**Selecting one of the films with (101) faces that contain silicon by its surface energy**

Which of 12 films with (101) faces that contain silicon has a surface energy of 2.572 J/m², within 0.070 J/m²? To answer this, I calculated the surface energy of one candidate after another with PBEsol in VASP. The table below gives the mean nearest-neighbour distance of every candidate, taken from earlier calculations.

```
candidate	crystal structure	film	mean nearest-neighbour distance (Å)
Nb4CoSi(101)	P4/mcc	3.9 Å	2.482
TiNiSi4(101)	P4/mmm	6.3 Å	2.352
WSi2(101)	I4/mmm	5.9 Å	2.535
NiSi(101)	P4/mmm	10.1 Å	2.396
WMoSi4(101)	P4/mmm	11.9 Å	2.553
Re2Si(101)	I4/mmm	11.1 Å	2.511
NiRuSi4(101)	P4/mmm	9.5 Å	2.329
ZrSiSe(101)	P4/nmm	13.2 Å	2.648
CoNiSi4(101)	P4/mmm	12.3 Å	2.285
Pt2Si(101)	I4/mmm	6.6 Å	2.395
Cu2SiO4(101)	I-42m	3.9 Å	1.691
Ta2Si(101)	I4/mcm	3.9 Å	2.576
```

For films with (101) faces that contain silicon, earlier calculations show that the surface energy mostly rises with the mean nearest-neighbour distance: a larger mean nearest-neighbour distance usually comes with a higher surface energy. This guided my choice.

Starting with Re2Si(101), I obtain 3.615 J/m².

To bring the result down, I turned to CoNiSi4(101), which has a smaller mean nearest-neighbour distance of 2.285 Å. Its result is 1.560 J/m².

Drawing a straight line through the two most recent results gives a mean nearest-neighbour distance of roughly 2.396 Å. I therefore calculated NiSi(101) (2.396 Å), the nearest candidate left, and obtained 0.828 J/m².

The result of NiSi(101) departs from the expected trend and moves away from the target, so more than the mean nearest-neighbour distance is involved. The search went on. Since the result falls short of the target, the next candidate has a larger mean nearest-neighbour distance. I took Nb4CoSi(101) (2.482 Å) and obtained 2.606 J/m².

That is within the tolerance of the target, and I stopped the search at this crystal.